This search covers 11 crystals that contain barium. The goal is a minimum direct gap of 3.72 eV, within 0.10 eV. Each candidate is calculated in turn with HSE06 in VASP 6.6.1. The input structures had been relaxed with r2SCAN. The mean atomic mass is already known for each candidate. It is listed below.

| candidate | mean atomic mass (u) |
|---|---|
| BaZrHfSnO6 (I-4) | 62 |
| Ba2ScTaO6 (Fm-3m) | 60 |
| BaAgAs (P6_3/mmc) | 107 |
| BaO (rock salt) | 77 |
| Ba2HfTiO6 (Fm-3m) | 60 |
| Ba3NiO4 (I4/mmm) | 67 |
| Ba3Ti2SnO9 (P4/mmm) | 51 |
| BaSrP2O6 (Cm) | 38 |
| BaAsH (R3m) | 71 |
| BaHfAs2O8 (P-3m1) | 49 |
| BaSrCdP2 (Cmc2_1) | 80 |

Earlier results for crystals that contain barium show a trend. Those with a higher mean atomic mass mostly have a smaller minimum direct gap. This trend guides the choice of candidates. First, BaHfAs2O8 is calculated. It gives 5.88 eV. The last result is too high. A higher mean atomic mass should help, so BaO (77 u) is calculated. It gives 3.36 eV. By a straight line through the last two results, the target lies near a mean atomic mass of 73 u. The next candidate is BaAsH, with 71 u. It gives 1.90 eV. This goes against the rule of thumb. BaAsH moved the result away from the target. Factors other than the mean atomic mass play a part. Since the result lies below the target, Ba2ScTaO6 comes next, with a lower mean atomic mass of 60 u. Its value is 4.66 eV. From a straight line through the last two results, the mean atomic mass should be about 64 u. BaZrHfSnO6, with 62 u, is the nearest one left. It gives 3.70 eV. The search is complete after five runs. This crystal meets the target.